This search goes through 14 crystals that contain hydrogen one at a time, calculating the density with LDA in VASP 6.6.1, until one reaches 4.95 g/cm³ within 0.30 g/cm³. For guidance, the known mean atomic mass of each candidate:

<table>
<tr><th>candidate</th><th>structure</th><th>mean atomic mass (u)</th></tr>
<tr><td>CsH</td><td>CsCl type</td><td>67</td></tr>
<tr><td>BaHCl</td><td>P4/nmm</td><td>58</td></tr>
<tr><td>H4BrN</td><td>P-43m</td><td>16</td></tr>
<tr><td>Ti2HC</td><td>R-3m</td><td>27</td></tr>
<tr><td>NbH</td><td>I4/mmm</td><td>47</td></tr>
<tr><td>YbH3</td><td>Fm-3m</td><td>44</td></tr>
<tr><td>LuH2</td><td>P6/mmm</td><td>59</td></tr>
<tr><td>TiH2</td><td>fluorite</td><td>17</td></tr>
<tr><td>LiH</td><td>zinc blende</td><td>4</td></tr>
<tr><td>Ba2H3I</td><td>P-3m1</td><td>67</td></tr>
<tr><td>VH</td><td>NiAs type</td><td>26</td></tr>
<tr><td>CaAlSiH</td><td>P3m1</td><td>24</td></tr>
<tr><td>NaH</td><td>zinc blende</td><td>12</td></tr>
<tr><td>CsH</td><td>NiAs type</td><td>67</td></tr>
</table>

Previous results suggest that, for crystals that contain hydrogen, the density is mostly higher where the mean atomic mass is higher. Candidates are picked with this in mind.

The first candidate is YbH3, and its density comes out as 9.61 g/cm³. Since that is too high, LiH is run next for its lower mean atomic mass (4 u). It gives 0.73 g/cm³. By a linear estimate the target sits at a mean atomic mass of about 23 u, so the next candidate is CaAlSiH, with 24 u, the nearest of those left. Result: 2.47 g/cm³. Too low. Moving to a higher mean atomic mass, we try Ti2HC (27 u), which gives 4.76 g/cm³. This crystal is the one sought, and the search ends.